## Finding the biaxial strain in the (0001) plane at which NiO (R-3m) reaches a target mean nearest-neighbour distance

Goal: find the biaxial strain in the (0001) plane that gives NiO (R-3m) a mean nearest-neighbour distance of 2.104 Å, to within 0.001 Å. Method: PBE in Quantum ESPRESSO. The available settings are -1.5, 0, +1.5 and +3 %. No other values can be run.

The first run is at 0 %. It gives 2.095 Å. We try +3 % next, because the value is too low and stretching a crystal usually moves its atoms apart. The run gives 2.114 Å.

From the last two runs, a linear estimate gives about +1.4 %. The closest setting we can use is +1.5 %. This gives 2.104 Å. That is close enough to 2.104 Å. We stop here.